### A search among crystals that contain vanadium for a given volume per atom

We calculate the volume per atom of 9 crystals that contain vanadium one after the other with SevenNet-0 in SevenNet, until a value lies within 0.3 Å³ of 13.2 Å³. The following table gives the known mean atomic mass of every candidate.

\begin{tabular}{lr}
\hline
candidate & mean atomic mass (u) \\
\hline
YVCoAg (Amm2) & 77 \\
TaVPC (P-6m2) & 69 \\
VW3Si4Ge4 (Imm2) & 84 \\
VWO5 (Amm2) & 45 \\
V2Cu3Sb4 (P6\_3/mmc) & 87 \\
VO2 (rutile) & 28 \\
HfVGe2 (P4/mmm) & 94 \\
RbV2SbO6 (I-42m) & 41 \\
VMo7N8 (P3m1) & 52 \\
\hline
\end{tabular}

Among crystals that contain vanadium, a higher mean atomic mass has mostly gone with a larger volume per atom in earlier results, and the search uses this as a guide. For VW3Si4Ge4, the first candidate, the volume per atom comes out at 14.3 Å³. The result exceeds the target. Moving to a lower mean atomic mass, we take YVCoAg (77 u), which gives 18.9 Å³. The result for YVCoAg moved away from the target, against the rule of thumb, so the mean atomic mass is not all that counts. The search continues. To bring the value down, RbV2SbO6 is chosen for its lower mean atomic mass of 41 u. It yields 12.0 Å³. A linear estimate from the last two results points to a mean atomic mass near 47 u. The closest remaining candidate is VWO5, at 45 u, with 13.3 Å³. The search therefore ends: this is the crystal sought.